Calculations with PBE+D3(BJ) in VASP, made for one candidate at a time, are used to identify which of 10 crystals of space group Cm that contain selenium has a density of 8.126 g/cm³, within 0.100 g/cm³.

The mean atomic mass is already known for every candidate and is listed below.

| candidate | mean atomic mass (u) |
|---|---|
| PtSn3Se2S6 | 75 |
| Mo3Se5S | 79 |
| HfPtSe3S | 107 |
| Zn2Ge2Te3Se3 | 90 |
| ReMo3Se3S5 | 73 |
| Hf2Sn2Se3S5 | 83 |
| TaMoSe4 | 99 |
| GaIn5Se6 | 93 |
| Al2GaSe2S | 52 |
| Ga5InSe6 | 78 |

Previous results show a trend within crystals of space group Cm that contain selenium: a higher mean atomic mass mostly goes with a higher density. The search uses this to choose.

The search starts with GaIn5Se6, whose density is found to be 5.429 g/cm³. Since the result falls short of the target, the next candidate is HfPtSe3S, with a higher mean atomic mass of 107 u. Its result is 8.185 g/cm³. In total two runs were needed to find the crystal that was looked for.